Finding a target Young's modulus among crystals of space group P-3m1

Among 11 crystals of space group P-3m1, one with a Young's modulus of 200 GPa (tolerance 7 GPa) is wanted. Candidates are calculated singly with PET-OMAD-S in UPET. The table lists the formation energy of each candidate, taken from earlier calculations.

| candidate | formation energy (eV/atom) |
|---|---|
| CsAu3Se2 | -0.3868 |
| ZnPtGe2 | -0.2211 |
| Ta2Nb4C3 | -0.5810 |
| Ca2MgSe3 | -1.7763 |
| SrCd2Sb2 | -0.5073 |
| K2PtC2 | -0.0337 |
| CaCd2Sb2 | -0.4624 |
| Zr4Al2CN | -0.9682 |
| AlRu3Si2 | -0.7628 |
| BaCd2Sb2 | -0.5340 |
| Ba3ZnCd2 | -0.2218 |

The choice of candidate follows a trend seen in earlier results for crystals of space group P-3m1: a higher formation energy mostly comes with a lower Young's modulus.

Starting with AlRu3Si2, we obtain a Young's modulus of 287 GPa. Above the target, so the search turns to a higher formation energy. CsAu3Se2, at -0.3868 eV/atom, yields 14 GPa. From a linear estimate, the target lies at a formation energy of about -0.6430 eV/atom. Among the candidates left, Ta2Nb4C3 is closest with -0.5810 eV/atom, giving 205 GPa. The search therefore ends here, with this crystal as the one sought.